The question here is which of 12 crystals of space group P3m1 that contain sulfur reaches an elastic constant C44 of 22 GPa, give or take 1 GPa. We calculated the elastic constant C44 one candidate at a time, using MACE-MPA-0 in MACE 0.3.16.

For each candidate, the mean nearest-neighbour distance is known from previous calculations:

<table>
<tr><th>candidate</th><th>mean nearest-neighbour distance (Å)</th></tr>
<tr><td>Al2CS</td><td>2.03</td></tr>
<tr><td>Zn5CdSe3S3</td><td>2.43</td></tr>
<tr><td>NaLiS2</td><td>2.46</td></tr>
<tr><td>Ca2CdHgS4</td><td>2.64</td></tr>
<tr><td>Hg6TeSe2S3</td><td>2.65</td></tr>
<tr><td>MgCd3S4</td><td>2.53</td></tr>
<tr><td>Zn6TeSe2S3</td><td>2.41</td></tr>
<tr><td>Hg6SeS5</td><td>2.61</td></tr>
<tr><td>Mg4Te2SeS</td><td>2.63</td></tr>
<tr><td>Cu4SeS3</td><td>2.28</td></tr>
<tr><td>Cd6TeSe2S3</td><td>2.63</td></tr>
<tr><td>Mg3HgTe2S2</td><td>2.61</td></tr>
</table>

To pick candidates, we used a trend from earlier results for crystals of space group P3m1 that contain sulfur. There, a larger mean nearest-neighbour distance mostly comes with a lower elastic constant C44. The first candidate is Mg4Te2SeS, and its elastic constant C44 comes out as 13 GPa. That falls short of the target. Moving to a smaller mean nearest-neighbour distance, we tried Zn6TeSe2S3 at 2.41 Å, which gives 21 GPa. That is close enough, so this is the one.